# The film height of Sb2S3 (single layer) as a function of strain along a shortest lattice vector under uniaxial stress

Calculations with PBE, performed in VASP, are used to determine the strain along a shortest lattice vector under uniaxial stress at which the film height of Sb2S3 (single layer) equals 6.452 Å to within 0.006 Å. Within this study, a crystal can be evaluated at 0, +1.2, +2.4 and +4.8 % only.

Starting at 0 %, one obtains 6.509 Å. The first run used the extreme setting, and the value it gave is too high. Only settings on one side of the range remain, so +1.2 % is tried next. It gives 6.480 Å. A straight line through the last two results reaches the target at about +2.4 %. The nearest available setting, +2.4 %, gives 6.452 Å. The result lies within the tolerance, so the search is concluded.